This search looks for a crystal with a volume per atom of 19.57 Å³, within 0.70 Å³, among 10 crystals that contain indium. The volume per atom is calculated with MACE-MPA-0 in MACE, one candidate at a time.

Each candidate's mean atomic mass is available before the search starts. The values are as follows.

```
candidate          mean atomic mass (u)
ScInSi2O7 (C2)                       30
In5As4P (Imm2)                       90
AlInAsN (P3m1)                       58
InAgO (Cmme)                         80
Ga2In2Sb3P (Cm)                      96
Y3Al4InO12 (R3)                      34
In2Ni3Au (P6/mmm)                   100
AlIn (CsCl type)                     71
Ga3InSb4 (Cm)                       101
GaIn4As3P2 (R3m)                     82
```

In earlier results for crystals that contain indium, the mean atomic mass and the volume per atom mostly rise together. Candidates with a higher mean atomic mass are therefore expected to have a larger volume per atom. This guides the choice.

Candidate one is Ga2In2Sb3P. It yields 30.41 Å³. The target is lower than this result. The next choice is AlInAsN, whose mean atomic mass is lower, at 58 u. It gives 19.17 Å³. The calculation for AlInAsN yields 19.17 Å³, which satisfies the target. No further candidates are needed. The search used two runs.